Among crystals that contain arsenic, a crystal with a given volume per atom

Among 10 crystals that contain arsenic, the aim is to find one with a volume per atom of 23.259 Å³, within 0.600 Å³, by calculating the volume per atom with PBEsol in Quantum ESPRESSO 7.5 for one candidate after another. The following table gives the known mean atomic mass of each candidate.

| candidate | mean atomic mass (u) |
|---|---|
| In4AsN3 (Pmm2) | 72.0 |
| GaB5As3P3 (P3m1) | 36.8 |
| AlIn2SbAs2 (Imm2) | 88.0 |
| Zn2AsO5 (P-1) | 35.7 |
| Ga2In2SbAsP2 (Pm) | 78.5 |
| Ga4InSb3As2 (I-4m2) | 90.9 |
| Na3AsSe4 (I-43m) | 57.5 |
| AlB3As2P2 (Fmm2) | 33.9 |
| MnAsO3 (R3m) | 35.6 |
| Al4AsP3 (R-3m) | 34.5 |

Earlier results for crystals that contain arsenic show that those with a higher mean atomic mass mostly have a larger volume per atom, which guides the choice among these candidates.

1. To begin with, In4AsN3 is calculated and yields 17.927 Å³.
2. Too low a result calls for a higher mean atomic mass, and Ga4InSb3As2, with 90.9 u, gives 27.226 Å³.
3. On a straight line through the two latest results, the target lies near a mean atomic mass of 82.8 u. Among the remaining candidates, Ga2In2SbAsP2 (78.5 u) is closest and yields 25.288 Å³.

The search ends here without a suitable crystal. Its guiding rule, applied to the results obtained so far, points to a mean atomic mass between 72.0 u and 78.5 u, yet no remaining candidate lies in this interval. Closest was Ga2In2SbAsP2, with 25.288 Å³.